There are 9 candidates, all of them gold-doped crystals. We want one with a change in volume per atom of 2.4 %, accurate to 0.1 %. The calculations use PBEsol, run in VASP.

We already know the distance to the site's neighbours for every candidate from earlier calculations. They are collected in the following table.

| candidate | crystal structure | defect | mean distance to neighbours (Å) |
|---|---|---|---|
| PtIr | Pmmn | Au-doped, cell of 32 atoms | 2.7722 |
| ZnCd3Te4 | P-43m | Au-doped, cell of 32 atoms | 2.7019 |
| MgZnSnSe4 | I-4 | Au-doped, cell of 35 atoms | 2.5513 |
| Al2CuAg | P4mm | Au-doped, cell of 32 atoms | 2.7785 |
| Mg5ZnO6 | Cmmm | Au-doped, cell of 48 atoms | 2.2759 |
| Li | R-3m | Au-doped, cell of 48 atoms | 2.8467 |
| TiOs | CsCl type | Au-doped, cell of 32 atoms | 2.7037 |
| CoSi2 | R-3m | Au-doped, −1% biaxial strain in the (111) plane, cell of 24 atoms | 2.4782 |
| NiPd | WC type | Au-doped, cell of 36 atoms | 2.7043 |

Among gold-doped crystals, a larger distance to the site's neighbours mostly goes with a smaller change in volume per atom. This is known from earlier results. It helps us choose the next candidate.

1. A first calculation for Au-doped ZnCd3Te4 yields a change in volume per atom of 0.2 %.
2. We are below the target. We therefore move to a smaller distance to the site's neighbours. The candidate Au-doped CoSi2 has 2.4782 Å and gives 2.4 %.

This lies within the tolerance. The search therefore stops at this crystal.